We sought the strain along [010] under uniaxial stress at which the band gap of Ta3VN4O4 (Cm) reaches 1.369 eV within 0.006 eV, using r2SCAN calculations in VASP. Calculations are available only at the following settings: -3, -1.5, 0, +1.5 and +3 %.

The search started at 0 % with a result of 1.439 eV. This is too high, and since the direction of change is not yet known, a second run was made at -1.5 %. It gives 1.408 eV. A straight line through the last two runs reaches the target at about -3.4 %. The nearest available setting, -3 %, gives 1.365 eV. The result is within the tolerance, so no further runs were required.